Which of 11 crystals that contain fluorine has a density of 5.129 g/cm³, to within 0.100 g/cm³? To answer this, candidates are calculated one after another with SevenNet-0, using SevenNet.

Each candidate's mean atomic mass, known beforehand, is given in the following table.

| candidate | structure | mean atomic mass (u) |
|---|---|---|
| HfSn3F10 | Pmmm | 52 |
| SrPb2F6 | P-3m1 | 68 |
| Zr3PbO4F6 | Fm-3m | 47 |
| Sr2CaMgF8 | I4/mmm | 33 |
| LiAuF6 | R-3 | 40 |
| CsNaF2 | R-3m | 48 |
| CaAgOF | P4/nmm | 46 |
| K2BiSbF12 | Cmmm | 40 |
| Na3CeF6 | Fm-3m | 32 |
| BaSr3HF7 | Amm2 | 45 |
| Cu2AgF4 | Cmmm | 44 |

Within crystals that contain fluorine, earlier results suggest that the density is mostly higher where the mean atomic mass is higher. The candidates are chosen with this in mind. The search started from Sr2CaMgF8, for which the calculated density is 3.760 g/cm³. Since the value falls short of the target, the next candidate was chosen with a higher mean atomic mass. This is Cu2AgF4, at 44 u, and the result was 5.157 g/cm³. This crystal meets the requirement, and the search is accordingly closed.